Which of these 11 crystals that contain niobium has a minimum direct gap of 1.5 eV? We accept anything within 0.1 eV and check candidates one by one with PBE calculations in VASP. Here is the mean nearest-neighbour distance for each candidate, known from earlier calculations:

```json
[
  {"candidate": "Nb3N5 (Cmcm)", "mean nearest-neighbour distance (Å)": 1.99},
  {"candidate": "Li2TaNbS6 (Pmc2_1)", "mean nearest-neighbour distance (Å)": 2.41},
  {"candidate": "Ba2LaNbSe6 (C2/m)", "mean nearest-neighbour distance (Å)": 2.77},
  {"candidate": "YNbO4 (P2/c)", "mean nearest-neighbour distance (Å)": 1.98},
  {"candidate": "TaNbAl2Pb4O12 (I4/mmm)", "mean nearest-neighbour distance (Å)": 2.11},
  {"candidate": "Nb2O5 (C2/c)", "mean nearest-neighbour distance (Å)": 1.86},
  {"candidate": "CsNb2BiO7 (P4/mmm)", "mean nearest-neighbour distance (Å)": 2.13},
  {"candidate": "K2TaNbO6 (P-31c)", "mean nearest-neighbour distance (Å)": 2.14},
  {"candidate": "KNbCu2Se4 (Ama2)", "mean nearest-neighbour distance (Å)": 2.57},
  {"candidate": "NbInPb2O6 (Amm2)", "mean nearest-neighbour distance (Å)": 2.05},
  {"candidate": "Li2TaNbO6 (C2)", "mean nearest-neighbour distance (Å)": 1.98}
]
```

For crystals that contain niobium, earlier results suggest that a larger mean nearest-neighbour distance mostly goes with a smaller minimum direct gap. That tells us which candidate to try.

Our first choice is CsNb2BiO7, and we get 2.1 eV. Too high. K2TaNbO6, whose mean nearest-neighbour distance is 2.14 Å, is larger in mean nearest-neighbour distance and gives 3.8 eV. K2TaNbO6 doesn't follow the rule of thumb, since its result lies further from the target. So there is more to it than the mean nearest-neighbour distance. We need a lower value and turn to KNbCu2Se4, with a larger mean nearest-neighbour distance of 2.57 Å. It returns 1.5 eV. This one works: KNbCu2Se4 gives 1.5 eV. That makes three runs altogether.